We want the thickness of a film with (110) faces at which AuPd (P4/mmm) has a mean nearest-neighbour distance of 2.7592 Å, to within 0.0010 Å. The runs use EAM in LAMMPS. The available settings are 6, 8, 10 and 12 Å. There are no runs at any other setting.

We start at 12 Å. That gives 2.7671 Å. We started at one end of the settings and landed too high. So the search continues on the only side left, with 8 Å, giving 2.7490 Å.

The target lies between the results at 8 Å and 12 Å, so next is 10 Å, between the two. It gives 2.7598 Å. Inside the tolerance. The search finishes after three runs.

All runs so far, in the sequence in which they were made, are collected below.

| thickness (Å) | mean nearest-neighbour distance (Å) |
|---|---|
| 12 | 2.7671 |
| 8 | 2.7490 |
| 10 | 2.7598 |